Our task concerns MgSn3O4 (P4mm). We look for the pressure at which its volume per atom is 14.6 Å³, within 0.1 Å³. The calculations use PBE+D3(BJ) and run in VASP. Keep in mind that only a few settings are available. They are 0, 2, 4, 6 and 8 GPa.

First we try 0 GPa. We obtain 17.3 Å³. The current value is too high. Here the physics helps, since pressure lowers the volume per atom. The next setting is therefore 4 GPa. It gives 15.5 Å³.

Let us use a straight line through the last two results. It suggests about 6.0 GPa. The closest setting we can run is 6 GPa. The result there is 15.0 Å³. Draw a straight line through the last two runs. It reaches the target at about 7.6 GPa. The nearest available setting is 8 GPa, which gives 14.6 Å³. This result is within the tolerance. No more runs are needed.